Problem: at which biaxial strain in the (100) plane does the mean nearest-neighbour distance of AgMo (Cmmm) reach 2.662 Å, to within 0.001 Å? This is answered by calculations with PBE in GPAW. We may carry out runs at -2.4, -1.6, -0.8 and 0 % and at no intermediate or additional settings.

The first run, at -0.8 %, gives 2.665 Å.

Since the result exceeds the target and one run gives no direction, we next try -2.4 % and obtain 2.673 Å.

A straight line through the two latest results meets the target near -0.20 %, so the next run is at 0 %: 2.662 Å.

That is close enough to the target, so we stop here.